Finding the biaxial strain in the (100) plane that gives TiTaNb2C4 (P2/m) a chosen density

We seek the biaxial strain in the (100) plane at which TiTaNb2C4 (P2/m) has a density of 8.773 g/cm³, to within 0.020 g/cm³. The answer comes from PET-OMat-S calculations run in UPET. Calculations are available only at -1.2, 0, +1.2 and +2.4 %.

The initial run is made at 0 % and gives 8.656 g/cm³. The value so far is too low. It is known that stretching a crystal usually lowers its density. The next run therefore uses -1.2 %, which gives 8.783 g/cm³. The target of 8.773 g/cm³ is thus met within the tolerance. The search ends after two runs. Interpolation between the calculated points gives about -1.11 % for a value of exactly 8.773 g/cm³.